Out of 10 single layers, which has an effective electron mass of 0.551 mₑ, within 0.030 mₑ? I computed candidates one after another with PBE in FLEUR MaX-R8.1.

The minimum direct gap of every candidate is already known from previous calculations:

<table>
<tr><th>candidate</th><th>minimum direct gap (eV)</th></tr>
<tr><td>YCl3</td><td>5.115</td></tr>
<tr><td>InGeBiS4</td><td>0.675</td></tr>
<tr><td>HfSe2</td><td>1.488</td></tr>
<tr><td>ZnCdF4</td><td>3.980</td></tr>
<tr><td>PbCl2</td><td>3.675</td></tr>
<tr><td>ZnCdBr4</td><td>3.300</td></tr>
<tr><td>Sc2TeSeS</td><td>1.337</td></tr>
<tr><td>InI</td><td>2.148</td></tr>
<tr><td>Al2SeS</td><td>2.679</td></tr>
<tr><td>Sn3Se5S</td><td>1.197</td></tr>
</table>

Among single layers, those with a larger minimum direct gap have mostly had a larger effective electron mass in earlier results. That guides which candidate to try.

Starting with HfSe2: 0.330 mₑ.

Too low. A larger minimum direct gap should help, so the next candidate is InI, with a minimum direct gap of 2.148 eV. It gives 0.237 mₑ.

InI breaks the rule of thumb and moves away from the target. The minimum direct gap isn't everything. As the value fell short of the target, Al2SeS, whose minimum direct gap is larger at 2.679 eV, was calculated next and gave 0.535 mₑ.

So the answer is Al2SeS, with 0.535 mₑ for a target of 0.551 mₑ, found in three runs.